We seek, among 15 crystals of three elements, a crystal whose band gap is 2.26 eV to within 0.20 eV. Each candidate is calculated in turn using GLLB-SC in GPAW 26.7.0. The geometries used here come from an earlier relaxation with PBEsol. For all candidates, the mean atomic mass is available beforehand:

```
candidate          mean atomic mass (u)
ZnHg5Te6 (P1)                    152.83
CdSiAs2 (I-42d)                   72.58
TaAsO4 (Cmmm)                     53.31
GaIn2N3 (P-3m1)                   56.90
LiNO3 (R-3c)                      13.79
Si5SnC6 (Cm)                      27.60
B2SbAs (P-4m2)                    54.58
K4ZnP2 (R-3m)                     40.53
GaAl3N4 (P-43m)                   25.84
AlInO3 (P6_3/mmc)                 37.96
Zn3CdSe4 (P-43m)                  78.05
Al2GaP3 (P3m1)                    36.10
HgAs2O6 (P-31m)                   49.60
Ge3SnO8 (Cmmm)                    38.72
Ba3PbTe4 (Pm-3m)                 141.20
```

The choice is guided by a trend seen in earlier results for crystals of three elements: a higher mean atomic mass mostly comes with a smaller band gap.

The first run concerns GaAl3N4 and gives 5.45 eV.

The value exceeds the target, so the choice moves to a higher mean atomic mass. Ba3PbTe4 (141.20 u) gives 2.39 eV.

Since this agrees with the target 2.26 eV, the crystal sought has been found.